Among 8 crystals that contain cobalt, one with a maximum atomic spin moment of 2.72 μB, within 0.09 μB, is sought. Candidates are calculated one at a time with AM05 in Quantum ESPRESSO. Earlier calculations give the volume per atom of each candidate:

```
candidate,volume per atom (Å³)
Li2HfCoP2 (P-4m2),15.65
Fe2CoPd (P4/mmm),12.06
CoW3 (Fm-3m),14.43
CoPt (CsCl type),12.99
FeCo3 (Cu3Au type),10.56
FeCo (CsCl type),10.89
TiCo (CsCl type),12.57
FeCoNi2 (P-3m1),10.49
```

The choice is guided by earlier results for crystals that contain cobalt: where the volume per atom is larger, values of maximum atomic spin moment are mostly lower.

For CoW3, the first candidate, the maximum atomic spin moment is 1.17 μB. Too low. Moving to a smaller volume per atom, the next candidate is Fe2CoPd (12.06 Å³), which yields 2.76 μB. That meets the target of 2.72 μB, and the search stops after two runs.